At which pressure does the lattice parameter b of TiAl6Ru3 (Amm2) come to 4.25 Å, within 0.01 Å? We answer this with calculations using r2SCAN in VASP 6.6.1. Only the settings 0, 5, 10 and 20 GPa were available for the calculations.

At 0 GPa, the first calculation gives 4.35 Å. The value so far is too high. Since pressure usually shortens the lattice parameters, the next setting should lie on the side that corrects this, so we try 5 GPa, which gives 4.32 Å. The straight line through the last two points meets the target at roughly 16.7 GPa. At 20 GPa, the closest available setting, the result is 4.23 Å. With the target between the results at 5 GPa and 20 GPa, 10 GPa is the natural next choice. It gives 4.28 Å. The search ends without a match. The target of 4.25 Å falls between the results for the neighbouring settings 10 GPa and 20 GPa, but both miss it by more than the tolerance. Of the two, 20 GPa comes closest with 4.23 Å, and a straight line between them meets the target at about 16.0 GPa.